Out of 10 crystals that contain hafnium, we want the one with a volume per atom of 12.69 Å³, within 0.50 Å³. Candidates are calculated in turn with PBE, using CP2K. For all candidates the mean atomic mass is known in advance:

| candidate | structure | mean atomic mass (u) |
|---|---|---|
| Hf2Ti3SiCN3 | Imm2 | 58.3 |
| Zr2HfCN2 | P-3m1 | 66.8 |
| HfGe5N8 | Pm | 46.7 |
| Hf2Ni2Sn | P4/mbm | 118.6 |
| Hf4TeSe2S5 | Cm | 96.7 |
| Zr4Hf3Si | Pmm2 | 116.1 |
| Zr2HfNb2N5 | R3m | 61.7 |
| HfNbSe4 | P-4m2 | 97.9 |
| SrHfBi2Sb4 | P4/mmm | 146.4 |
| Li2HfV | Pmmm | 60.8 |

In earlier results for crystals that contain hafnium, the volume per atom was mostly larger where the mean atomic mass was higher. This tells us which candidate to try next.

The first calculation, for Zr2HfNb2N5, gives a volume per atom of 11.44 Å³. The result falls short, so we pick Zr2HfCN2, whose mean atomic mass is higher at 66.8 u. We get 12.39 Å³. That matches the target 12.69 Å³ within the tolerance, so this is the crystal we wanted.